### Identifying a crystal among crystals of three elements with a required longitudinal speed of sound

Among 10 crystals of three elements, a crystal with a longitudinal speed of sound of 6.688 km/s, within 0.100 km/s, is sought. The candidates are calculated individually with MACE-MPA-0 in MACE. Earlier calculations provide the mean nearest-neighbour distance for every candidate, as given in the following table.

| candidate | structure | mean nearest-neighbour distance (Å) |
|---|---|---|
| MgAl2Ga | I-4m2 | 2.930 |
| VMnN | I-4m2 | 1.946 |
| ZrTi3N4 | Pm-3m | 2.183 |
| NiPtIr6 | P-6m2 | 2.694 |
| CoCu2Pt | P4mm | 2.565 |
| Mg2Zn5O7 | R3m | 1.999 |
| YCoCu | Imma | 2.691 |
| TiZnO3 | Pna2_1 | 1.906 |
| Mg3Ni3P4 | P-43m | 2.363 |
| ZrTi3Si4 | Cmc2_1 | 2.480 |

The selection is guided by a trend seen in earlier results for crystals of three elements: those with a larger mean nearest-neighbour distance tend to have a lower longitudinal speed of sound.

For the first candidate, VMnN, the longitudinal speed of sound comes out as 5.328 km/s.

The last value being too low, TiZnO3 follows, with a smaller mean nearest-neighbour distance of 1.906 Å. It returns 6.623 km/s.

With this result inside the tolerance, the crystal is identified and the search stops.